I looked for the biaxial strain in the (010) plane that gives TaNbP2 (Imm2) a density of 9.186 g/cm³, allowing 0.020 g/cm³ either way. The calculations use PBEsol in GPAW. The available runs cover -3, -2, -1 and 0 % and nothing in between.

My first calculation is at 0 %. It gives 8.980 g/cm³.

With the value too low, I used what is known from physics: stretching a crystal usually lowers its density. That pointed me to -2 %, and the run gave 9.179 g/cm³.

That meets the target: at -2 % the value is 9.179 g/cm³, reached after two runs.